### Finding a target density among crystals that contain arsenic

Which of these 11 crystals that contain arsenic has a density of 5.40 g/cm³, to within 0.08 g/cm³? We find out by calculating candidates one after another with LDA in GPAW. For reference, the known values of mean atomic mass are:

```
candidate,structure,mean atomic mass (u)
K2NiAs2,Cmcm,57
SrAgAs,P6_3/mmc,90
AlGaInAs3,P3m1,73
LuZn3As2P,P-6m2,79
Al3CuAs2Te2,P-4m2,69
Al2InAs3,P3m1,66
AlAs,Pa-3,51
In2SbAs,P3m1,107
In4SbAs3,P-43m,101
SiPbAs2,R3m,96
Al2AsP,P-4m2,40
```

Earlier work on crystals that contain arsenic gives a useful rule of thumb: higher mean atomic mass, mostly higher density. That is what steers the next pick.

Starting with SrAgAs, we get a density of 6.44 g/cm³.

That is too high, so we move to a crystal with a lower mean atomic mass: Al3CuAs2Te2, at 69 u. It gives 4.72 g/cm³.

A linear estimate from the last two points lands at about 77 u for mean atomic mass. The closest remaining candidate is LuZn3As2P (79 u), which gives 5.54 g/cm³.

From the last two runs, a linear estimate suggests a mean atomic mass near 77 u. AlGaInAs3 is closest among the rest at 73 u, and it comes out at 5.05 g/cm³.

That wraps up the search. Going by the results so far and the rule we used to guide it, the crystal we want should have a mean atomic mass between 73 u and 79 u, but none of the untried candidates falls in that range. The closest result was LuZn3As2P's, at 5.54 g/cm³.